Goal: a product of resistivity and mean free path of 4.42 ×10⁻¹⁶ Ω m² ± 0.01 ×10⁻¹⁶ Ω m² for Pd (fcc), by varying the pressure. Calculations: r2SCAN, VASP 6.6.1. Only the settings 0, 2.5, 5 and 7.5 GPa are available for runs.

The first run, at 5 GPa, gives 4.35 ×10⁻¹⁶ Ω m².

This is too low. To find the direction, a second run at 7.5 GPa gives 4.30 ×10⁻¹⁶ Ω m².

The last two runs, joined by a straight line, point to about 1.5 GPa. At 2.5 GPa, the closest available, the result is 4.42 ×10⁻¹⁶ Ω m².

This is within the tolerance of the target, so the search ends.